The question was which of 12 crystals that contain platinum had a lattice thermal conductivity at 300 K of 31 W/(m K), within 1 W/(m K). The lattice thermal conductivity at 300 K was calculated for one candidate at a time with PBEsol in VASP. The Debye temperature of each candidate was already known from earlier calculations and is listed below.

```
candidate     structure  elastic Debye temperature (K)
ScPtSb     half-Heusler                          299.9
K2Pt       antifluorite                          137.0
Cs2PtCl6          Fm-3m                          135.3
ZrPtGe     half-Heusler                          311.7
K2PtCl4          P4/mmm                          167.3
YPtSb      half-Heusler                          272.9
TiPtSi     half-Heusler                          373.7
Cs2PtBr6          Fm-3m                          115.6
HfPtSi     half-Heusler                          306.9
Cs2PtS2            Immm                          183.9
LaPtSb     half-Heusler                          208.0
PtS            P4_2/mmc                          231.2
```

The choice was guided by earlier results for crystals that contain platinum, in which a higher Debye temperature mostly went with a higher lattice thermal conductivity at 300 K.

The first candidate was Cs2PtBr6, whose lattice thermal conductivity at 300 K came out as 0 W/(m K).

To bring the value up, the search moved to a higher Debye temperature: YPtSb, with 272.9 K, gave 5 W/(m K).

The value fell short of the target, and TiPtSi, whose Debye temperature of 373.7 K was higher, was calculated next. It gave 31 W/(m K).

With this result the crystal being looked for had been found, after three runs.